This entry tracks a search over biaxial strain in the (0001) plane for SiPbP2 (P3m1). The target is a strain normal to the plane of 1.22 % within 0.10 %, and each run uses SevenNet-l3i5+D3(BJ) in SevenNet 0.13.0. Of all possible settings, only -1.6, -0.8, +0.8 and +1.6 % can be used in a run.

At +1.6 %, the first calculation returns -1.28 %. Result too low at this point. It is known that a crystal that is stretched in a plane usually gets thinner across it. Following that, -0.8 % was tried and gave 0.65 %.

Fitting a straight line to the last pair of runs points to about -1.51 %. At -1.6 %, the nearest setting on offer, the result is 1.26 %. That is within tolerance, so the search stops here.